## Selecting from films with (001) faces by electron affinity

HSE06@PBE calculations in GPAW 26.7.0, one candidate at a time, are used to find which of 12 films with (001) faces has an electron affinity of 3.80 eV to within 0.20 eV. Geometry relaxation was done separately, with PBEsol.

The candidates and their band gaps, as found in earlier calculations, are as follows.

```
candidate      crystal structure                     film  band gap (eV)
LiF(001)               rock salt                    4.0 Å          8.697
MgGeO3(001)                 C2/m                   18.7 Å          4.395
SnO2(001)                 rutile                    6.4 Å          2.444
Ga2O3(001)                  C2/m                   11.3 Å          2.851
ZrHfO4(001)                 P2_1                   10.4 Å          4.476
InS(001)                    Pnnm                    3.9 Å          2.102
BaSiN2(001)                 Cmce                   11.3 Å          3.074
Al2SiO5(001)                Cmcm                   13.6 Å          6.854
CaMgO4(001)               P2_1/c                    7.7 Å          4.856
SiO2(001)               P4_12_12                    8.7 Å          5.486
BaSnPbO4(001)                  –  13 Å, Pb at the surface          3.667
NaH(001)               rock salt                   12.0 Å          4.109
```

For films with (001) faces, earlier results link band gap and electron affinity: where the band gap is larger, the electron affinity is mostly smaller. This sets the order of the search. Run 1, ZrHfO4(001): 1.30 eV. To bring the value up, InS(001) is chosen for its smaller band gap (2.102 eV). Result: 3.83 eV. This crystal is the one that was looked for, and the search ends.